## Selecting the pressure for a given volume per atom in CoNi2Pd3Si3 (I-4m2)

This section seeks the pressure for which CoNi2Pd3Si3 (I-4m2) attains a volume per atom of 13.896 Å³, allowing a deviation of 0.050 Å³. The volume per atom is calculated with PBEsol using Quantum ESPRESSO 7.5. Runs were possible at 0, 3, 6 and 12 GPa only, and the discussion below is confined to these settings.

The search begins at 0 GPa, where the result is 14.045 Å³. At 6 GPa, the calculation gives 13.606 Å³. This setting was selected because the preceding value was too high and because pressure lowers the volume per atom. A linear estimate based on the last two runs places the target near 2.0 GPa. The closest setting that can be used is 3 GPa, and there the result is 13.811 Å³. The search ends without a setting that meets the tolerance. The settings 0 GPa and 3 GPa are adjacent, and their results enclose the target of 13.896 Å³, but both lie outside the permitted deviation. The closest result is that of 3 GPa, namely 13.811 Å³. Interpolating linearly between the two gives an estimate of about 1.9 GPa.